The pressure is varied until the density of ZrTe (Pnma), calculated with PBEsol in VASP 6.6.1, lies within 0.01 g/cm³ of 7.72 g/cm³. The choice is limited to 0, 1, 2 and 3 GPa, since runs are possible only there.

A first run at 0 GPa yields 7.65 g/cm³.

1 GPa comes next and gives 7.72 g/cm³. It was chosen because the value so far is too low and pressure raises the density. This meets the target of 7.72 g/cm³ within the tolerance after two runs.